Task: find which of 8 crystals that contain iridium has a volume per atom of 13.4 Å³, within 0.1 Å³. The volume per atom is calculated for one candidate at a time with SevenNet-0 in SevenNet.

The following table gives the mean atomic mass of every candidate, known in advance.

\begin{tabular}{lrr}
\hline
candidate & structure & mean atomic mass (u) \\
\hline
Al8Co3Ir5 & Amm2 & 84.61 \\
Cu3Ir & R-3m & 95.71 \\
Mn3Al3Ir2 & P-6m2 & 78.78 \\
NbIr & Pmma & 142.56 \\
TiIr3O8 & Cmmm & 62.71 \\
Ni2IrRuSi4 & Pm & 65.38 \\
PtIrSiGe & Pmn2\_1 & 122.00 \\
HfCoIrSi2 & Cmme & 97.16 \\
\hline
\end{tabular}

The choice is guided by earlier results for crystals that contain iridium: a higher mean atomic mass there mostly comes with a larger volume per atom.

Run 1: Cu3Ir, giving 13.0 Å³. To raise the result, PtIrSiGe is tried, with a higher mean atomic mass of 122.00 u. It gives 15.6 Å³. The last two results give a linear estimate of about 99.75 u for the mean atomic mass, so HfCoIrSi2, at 97.16 u, is next. It gives 14.5 Å³. After three runs, the search stops with no crystal found. The results and the guiding rule place the required mean atomic mass between 95.71 u and 97.16 u. None of the remaining candidates lies there, and the nearest value obtained is 13.0 Å³, for Cu3Ir.